We look for the pressure that gives K3Sb (Fm-3m) a minimum optical phonon frequency of 75 cm⁻¹, to within 1 cm⁻¹. Each run is a PBEsol calculation in VASP 6.6.1. For this search, the available settings are 0, 0.5, 1 and 1.5 GPa. Values in between cannot be calculated.

The first run, at 0 GPa, gives 60 cm⁻¹.
At the end of the range, the first run gave a value that is too low. That leaves settings on one side only. Next is 1 GPa, which gives 70 cm⁻¹.
Draw a straight line through the last two results. It hits the target at about 1.50 GPa. We run the nearest setting, 1.5 GPa, and get 75 cm⁻¹.
This is within the tolerance. The search ends.